One candidate at a time, PBEsol calculations in PySCF are used to find which of 12 films with (11-20) faces reaches an ionisation energy of 5.037 eV, to within 0.040 eV. The table below lists the band gap for each candidate, as obtained in earlier calculations.

```
candidate,crystal structure,film,band gap (eV)
HgTe(11-20),wurtzite,6.9 Å,1.43
Ge2SnSe2S(11-20),P3m1,5.9 Å,0.45
YHSe(11-20),P-6m2,3.8 Å,0.78
SiGePbC(11-20),P3m1,3.8 Å,0.78
InAlSb2(11-20),R3m,9.0 Å,0.69
Al2CS(11-20),R3m,6.9 Å,1.05
InAs(11-20),wurtzite,12.9 Å,0.68
Ge2TeS(11-20),R3m,6.0 Å,0.50
AlGaPN(11-20),P3m1,6.9 Å,1.50
Al2SbP(11-20),P3m1,10.2 Å,0.85
Cd2SeS(11-20),P3m1,10.5 Å,1.52
AgInTe2(11-20),P3m1,9.1 Å,0.87
```

Among films with (11-20) faces, earlier results indicate that a larger band gap mostly goes with a higher ionisation energy. The choice of candidates was guided by this. The search begins with SiGePbC(11-20), which gives 4.604 eV. The value falls short of the target. A larger band gap is chosen, that of Al2CS(11-20) (1.05 eV), giving 5.011 eV. With this result the search ends, since this crystal is the one being looked for.